# Determination of the strain along [0001] under uniaxial stress at which RbLaS2 (R-3m) attains a specified volume per atom

Calculations with PBEsol, carried out in VASP 6.6.1, were used to determine the strain along [0001] under uniaxial stress at which the volume per atom of RbLaS2 (R-3m) equals 30.01 Å³ within 0.03 Å³. The search is restricted to the computed settings, namely -1.6, -0.8, 0, +0.8 and +1.6 %.

The run at +0.8 %, the first of the series, gives 29.85 Å³. As stretching a crystal usually gives it more volume, and the value obtained so far was too low, the search continued with +1.6 %. The result was 29.99 Å³. This is within the tolerance, and the search ends here.